Here we have 10 crystals of four elements, and we want the one whose density is 6.485 g/cm³, give or take 0.200 g/cm³. The density of each candidate gets calculated with SevenNet-0 in SevenNet, one after the other.

Each candidate comes with a known mean atomic mass:

| candidate | mean atomic mass (u) |
|---|---|
| Li2MgCdAg4 (R-3m) | 73 |
| LaY2AlO6 (R3) | 44 |
| HfSi2SnO8 (Fmm2) | 40 |
| Y2AgAuO4 (P-6m2) | 68 |
| Ta3VMo2C6 (Pm) | 71 |
| LiLaGeP2 (Pmmm) | 56 |
| ZnIn4SnN6 (Cm) | 61 |
| NaIO2F2 (Cmcm) | 37 |
| BaSrHf2O6 (I-42m) | 68 |
| Cd4TeSeS2 (Pmm2) | 90 |

So for crystals of four elements, earlier results say the mean atomic mass and the density mostly rise together. A higher mean atomic mass tends to mean a higher density, and we pick on that basis.

1. Starting with NaIO2F2, we get a density of 3.725 g/cm³.
2. This undershoots. The search turns to LiLaGeP2, whose mean atomic mass is higher at 56 u. The result is 4.686 g/cm³.
3. Below the target. Next is Y2AgAuO4, whose mean atomic mass is higher at 68 u, giving 6.644 g/cm³.

This is the crystal that meets 6.485 g/cm³, and we stop.